The pressure required for CaH2 (fluorite) to have a mean nearest-neighbour distance of 2.2812 Å, within a tolerance of 0.0030 Å, is found through a series of PBEsol calculations in VASP. Runs can be carried out at 0, 1.5, 3 and 4.5 GPa, and at no other setting.

The first run, at 0 GPa, gives 2.3241 Å.

Physical reasoning fixes the next step. The present value is too high, and pressure usually brings the atoms closer together, so the search continues with 3 GPa, giving 2.2796 Å. With the result inside the tolerance, the search is complete after two runs.